The question here is at which pressure the linear thermal expansion coefficient at 300 K of KF (rock salt) reaches 17.2 ×10⁻⁶/K, within 0.6 ×10⁻⁶/K. We answer it with PET-OMAD-S calculations in UPET 0.3.1. Runs can only be done at the following settings: 0, 5, 10 and 15 GPa.

The first run, at 0 GPa, gives 38.2 ×10⁻⁶/K. With the first run at one end of the range and its value too high, the remaining choices all lie on one side. Running 10 GPa gives 15.5 ×10⁻⁶/K.

With 0 GPa and 10 GPa on either side of the target, 5 GPa is the natural next step. It gives 18.6 ×10⁻⁶/K. Neither 5 GPa nor 10 GPa gets within the tolerance, even though the target of 17.2 ×10⁻⁶/K lies between their results and no other setting sits between them. 5 GPa comes closest with 18.6 ×10⁻⁶/K. Drawing a straight line between the two results gives about 7.3 GPa for the target.